# Setting the pressure so that KNaO (half-Heusler) has the required band gap

Which pressure gives KNaO (half-Heusler) a band gap of 4.3 eV, within 0.1 eV? Runs with HSE06@PBE in GPAW 26.7.0 settle this. Structural relaxation had been carried out beforehand with PBE. Restrict the search to 0, 5, 10, 15 and 20 GPa, since these are the only settings at which runs can be carried out.

Starting at 0 GPa, the calculation gives 3.1 eV.

Since the first run was already at an end of the range and came out too low, all remaining settings lie on one side. 10 GPa is next and gives 3.8 eV.

Linearly, the target would lie at about 17.1 GPa. The closest setting available is 15 GPa. It gives 4.1 eV.

A straight line through the last two runs reaches the target at about 18.3 GPa. The nearest available setting is 20 GPa, which gives 4.3 eV.

That lies within the tolerance, and the search is complete after four runs.